### Screening crystals that contain sulfur for a crystal with a given effective electron mass

The question here is which of 12 crystals that contain sulfur has an effective electron mass of 0.214 mₑ, within 0.010 mₑ. The effective electron mass is calculated with PBEsol+U in VASP, one candidate at a time. All structures were first relaxed with r2SCAN and then used as they were. The following table gives the minimum direct gap of the candidates, as found in earlier calculations.

| candidate | structure | minimum direct gap (eV) |
|---|---|---|
| Cu2GeTeS2 | Imm2 | 0.696 |
| Cd2SeS | R3m | 0.586 |
| Mg2Cd4Se3S3 | P3m1 | 1.003 |
| ZnIn4P4S | R3m | 0.516 |
| Cd4Pb2Se3S3 | P3m1 | 1.215 |
| Zn2Cd4Se3S3 | P3m1 | 0.706 |
| Zn2BeSe2S | P3m1 | 2.052 |
| Zn5CdS6 | P3m1 | 1.624 |
| Li2MgSnS4 | Pc | 2.523 |
| Zn2SeS | R3m | 1.770 |
| MgZnSeS | P3m1 | 2.079 |
| Li2ZnSnS4 | Pc | 2.296 |

For crystals that contain sulfur, a larger minimum direct gap mostly goes with a larger effective electron mass, as earlier results show. We use this to choose among the candidates. We begin with Li2ZnSnS4, which gives 0.373 mₑ. Being above the target, this points to a smaller minimum direct gap, so we try Cd4Pb2Se3S3 at 1.215 eV. It yields 0.284 mₑ. The value lies above the target, so the next candidate should have a smaller minimum direct gap. We choose Zn2Cd4Se3S3 (0.706 eV) and obtain 0.099 mₑ. From a linear estimate based on the last two candidates, a minimum direct gap of about 1.022 eV should meet the target. The nearest remaining crystal is Mg2Cd4Se3S3, with 1.003 eV, and its result is 0.129 mₑ. Here the search comes to an end without success. According to the guiding rule and the values computed so far, the wanted crystal should have a minimum direct gap from 1.003 eV to 1.215 eV, but no untried candidate lies in that range. The nearest result was that of Cd4Pb2Se3S3, 0.284 mₑ.